# Ionisation energy of SiC (zinc blende) tuned by thickness of a hydrogen-capped film with (110) faces

Goal: an ionisation energy of 5.08 eV (within 0.01 eV) for SiC (zinc blende), to be reached by adjusting the thickness of a hydrogen-capped film with (110) faces. All runs used PBE in VASP 6.6.1. Runs were possible only at 4.7, 7.8, 10.9 and 14 Å.

First run at 7.8 Å: 5.11 eV. Too high. With only one point the direction was not known, so a second run followed at 10.9 Å, giving 5.08 eV. The result lay within the tolerance, so the search stopped there.